The task was to find which of 14 crystals of space group Cmme had a formation energy of -0.43 eV/atom, within 0.03 eV/atom. The formation energy was calculated with PBE in Quantum ESPRESSO 7.5 for one candidate at a time.

The known mean atomic mass of each candidate is given below.

| candidate | mean atomic mass (u) |
|---|---|
| WMoSi4 | 65.4 |
| InHgO | 110.5 |
| Cd3BiP | 115.4 |
| CoRu | 80.0 |
| InCuO | 64.8 |
| Cd3SbP | 98.0 |
| Cd3AsP | 88.6 |
| LiCuO | 28.8 |
| BaNi2AsP | 72.1 |
| PtRhPb4 | 187.8 |
| NbW | 138.4 |
| InAgO | 79.6 |
| TaNb | 136.9 |
| CuAuO | 92.2 |

Among crystals of space group Cmme, earlier results indicated that the formation energy was mostly higher where the mean atomic mass was higher. The search was guided by this.

1. First, Cd3SbP was calculated, giving a formation energy of 0.10 eV/atom.
2. With the result too high, we chose LiCuO, whose mean atomic mass of 28.8 u was lower. Its calculation gave -1.07 eV/atom.
3. A straight line through the last two results put the target at a mean atomic mass of about 66.7 u. Of the candidates left, WMoSi4 came nearest, at 65.4 u, and it gave -0.42 eV/atom.

With this result close enough to -0.43 eV/atom, the search among the crystals was complete.